**Finding the biaxial strain in the (100) plane at which Ta3VO10 (Pm) reaches a target minimum direct gap**

The question is at what biaxial strain in the (100) plane the minimum direct gap of Ta3VO10 (Pm) equals 2.96 eV, give or take 0.01 eV. Each run is an r2SCANh calculation in the unnamed code. Relaxation of the structures was done separately, with PBEsol. Only a fixed set of settings can be run here: -1.5, -0.75, 0, +0.75 and +1.5 %.

We start at 0 % and get 2.78 eV. The value is below the target. To see which way the setting acts, we try +1.5 % and get 2.66 eV. Going by a straight line through the last two results, the target should be near -2.25 %. At -1.5 %, the nearest setting, we get 2.95 eV. Good enough. The search is finished.